A crystal with an effective electron mass of 0.27 mₑ, within a tolerance of 0.03 mₑ, is sought among 13 crystals that contain tin. Calculations are performed one crystal at a time, with WC in GPAW. Prior to these calculations, the structures had been relaxed using r2SCAN.

For each candidate, the band gap has been obtained in earlier calculations. These values are listed here.

```
candidate,structure,band gap (eV)
Hf2SiSnO8,I-4m2,3.5
TiSiSn2O8,P3m1,3.0
Cs2SnCl6,Fm-3m,2.7
MgSnAsP,I2_12_12_1,0.8
SnS2,I-42d,1.8
K2SnCl6,Fm-3m,2.4
TiSi2SnO8,P3m1,3.5
Cs2SnI3Br3,R3m,0.6
SiGe2SnO8,P-1,1.6
GeSnO4,P2_1/c,0.9
Ba2Zr4SnPbO12,Amm2,2.8
SiGeSn2O8,C2/m,1.5
Si2GeSnO8,Immm,2.5
```

In earlier results for crystals that contain tin, the band gap and the effective electron mass mostly rise together: a larger band gap goes with a larger effective electron mass. This trend is used in selecting the next candidate.

TiSiSn2O8 was calculated first and yielded 0.73 mₑ. To bring the value down, the search moved to a smaller band gap: SiGeSn2O8, with 1.5 eV, gave 0.23 mₑ. A straight line through the last two results put the target at a band gap of about 1.6 eV. Of the remaining candidates, SiGe2SnO8 came nearest (1.6 eV) and gave 0.25 mₑ. The result lies within the tolerance, and the crystal is taken as the one that was looked for.